The aim is to find the biaxial strain in the (100) plane at which HgCl (I4/mmm) has a volume per atom of 27.49 Å³, within 0.01 Å³. Method: rev-vdW-DF2 in VASP 6.6.1. Runs are possible only at the following settings: -2, -1, 0, +1 and +2 %.

A run at +1 % yields 27.64 Å³.
The current value is too high. It is known that stretching a crystal usually gives it more volume. This points to -1 %, and the run there gives 27.49 Å³.
Close enough to the target. Search finished after two runs.